Which of these 11 crystals of four elements reaches an effective electron mass of 0.56 mₑ within 0.02 mₑ? Running them in turn with PBE in VASP 6.6.1.

Each candidate already has a calculated minimum direct gap. The values are below.

| candidate | structure | minimum direct gap (eV) |
|---|---|---|
| TiCdSbN | P3m1 | 0.8 |
| HfSiGe4N8 | C2/m | 0.9 |
| Sc4AlInN6 | C2/m | 1.1 |
| Mg5HgTe4Se2 | P3m1 | 0.7 |
| Ca2TaBiO6 | Pmm2 | 2.1 |
| ZnCdTeSe | P3m1 | 0.6 |
| Zn4SiGeO8 | I-4 | 2.3 |
| HfIn2GeO7 | Cm | 2.4 |
| NaLaSn2O6 | P4/mmm | 1.9 |
| HfAlN2F | P-6m2 | 1.9 |
| SrCaZr2O6 | Cmmm | 3.4 |

For crystals of four elements, a larger minimum direct gap mostly goes with a larger effective electron mass. That is from earlier results. We use it to pick the next candidate.

Started with HfIn2GeO7. Got 0.37 mₑ. Too low a result points to a larger minimum direct gap, and SrCaZr2O6, at 3.4 eV, is calculated next, yielding 0.55 mₑ. This is the one. We stop here.